For CoNiSi4 (P4/mmm), we searched for the biaxial strain in the (001) plane that brings the mean nearest-neighbour distance to 2.301 Å, allowing a deviation of 0.001 Å, using PBEsol as implemented in VASP. Runs are available at -1, 0, +1 and +2 % and at no other settings.

The first run, at +1 %, gives 2.309 Å. The value so far is too high. Since stretching a crystal usually moves its atoms apart, the next run moved to 0 %, which gave 2.301 Å. The result falls within the tolerance, so this setting is the one we keep.